Volume per atom of Be (hcp) as a function of biaxial strain in the (10-10) plane

At which biaxial strain in the (10-10) plane does Be (hcp) reach a volume per atom of 8.01 Å³, within 0.02 Å³? Runs with PBE in VASP answer this. The available settings are -1.5, -0.75, 0, +0.75 and +1.5 %, and no others can be run.

The starting run, at 0 %, yields 7.91 Å³.

As stretching a crystal usually gives it more volume, a value that is too low calls for a step toward +1.5 %. That run gives 8.12 Å³.

A straight line through the last two runs reaches the target near +0.71 %. Nearest available setting +0.75 % gives 8.01 Å³.

This result is close enough to 8.01 Å³, and the search ends.

All runs described above are listed below in the order they were made.

| strain (%) | volume per atom (Å³) |
|---|---|
| 0 | 7.91 |
| 1.5 | 8.12 |
| 0.75 | 8.01 |